## Screening crystals that contain ruthenium for a specified volume per atom

Which of 15 crystals that contain ruthenium has a volume per atom of 14.34 Å³, within 0.10 Å³? The volume per atom is calculated with r2SCAN in the unnamed plane-wave code, one candidate at a time.

The candidates and their known mean atomic mass are as follows.

```
candidate     structure  mean atomic mass (u)
ScRuGe2         Heusler                 72.82
RhRu               R-3m                101.99
Al3CoNiRu          P4mm                 49.94
TaCo3Ru3Mo           Pm                 94.61
IrRu             P4/mmm                146.64
Co2PdRuSi8         Pmmm                 45.84
CoNiIrRuSi8        Pmm2                 52.97
TiIrRuGe           P4mm                103.45
RuMoN             I-4m2                 70.34
Pt3Ru2             R-3m                157.48
Sr2ScRuO6         Fm-3m                 41.73
NbRuN2            P-6m2                 55.50
Ni4Ru4Si5Ge3         Pm                 62.34
TiPtRu3Si5         P4mm                 68.66
Ru3Mo             P-6m2                 99.79
```

Earlier results for crystals that contain ruthenium show that a higher mean atomic mass mostly goes with a larger volume per atom. This guides the choice of candidates.

First candidate: Ru3Mo. Its volume per atom comes out as 14.02 Å³. The value falls short of the target, so the next candidate has a higher mean atomic mass. TiIrRuGe, at 103.45 u, gives 14.38 Å³. This meets the target within the tolerance, so the search ends here with this crystal.